Target: formation energy of -2.614 eV/atom, tolerance 0.090 eV/atom. Candidates: 10 crystals that contain zirconium. Method: PBEsol. Program: Quantum ESPRESSO 7.5. Calculations are made one candidate at a time. The candidates and their mean nearest-neighbour distance, as obtained in earlier calculations:

```json
[
  {"candidate": "Zr2HfTiSe8 (R3m)", "mean nearest-neighbour distance (Å)": 2.633},
  {"candidate": "Sr2ZrPbO6 (I4/m)", "mean nearest-neighbour distance (Å)": 2.184},
  {"candidate": "CsRbZrF6 (P3m1)", "mean nearest-neighbour distance (Å)": 2.228},
  {"candidate": "ZrNi2Sb (P6_3/mmc)", "mean nearest-neighbour distance (Å)": 2.579},
  {"candidate": "ZrGeO4 (P2/c)", "mean nearest-neighbour distance (Å)": 1.916},
  {"candidate": "BaSrZr2O6 (R3m)", "mean nearest-neighbour distance (Å)": 2.205},
  {"candidate": "ZrHfTi2O8 (P2)", "mean nearest-neighbour distance (Å)": 1.946},
  {"candidate": "Zr5C2N3 (R-3m)", "mean nearest-neighbour distance (Å)": 2.284},
  {"candidate": "Zr3HfTiN5 (Cm)", "mean nearest-neighbour distance (Å)": 2.206},
  {"candidate": "Zr3NbN4 (Pm-3m)", "mean nearest-neighbour distance (Å)": 2.254}
]
```

Earlier results for crystals that contain zirconium show that those with a larger mean nearest-neighbour distance mostly have a higher formation energy. This guides the choice of candidates.

The search begins with Zr2HfTiSe8, which gives -1.005 eV/atom.

The value is too high. Zr3NbN4, with its smaller mean nearest-neighbour distance of 2.254 Å, is calculated next and yields -1.769 eV/atom.

To lower the result, ZrHfTi2O8 is chosen, whose mean nearest-neighbour distance is smaller (1.946 Å). Its value is -3.337 eV/atom.

The value is too low. Sr2ZrPbO6, with its larger mean nearest-neighbour distance of 2.184 Å, is calculated next and yields -2.592 eV/atom.

With -2.592 eV/atom, Sr2ZrPbO6 fulfils the condition, and the search ends after four runs.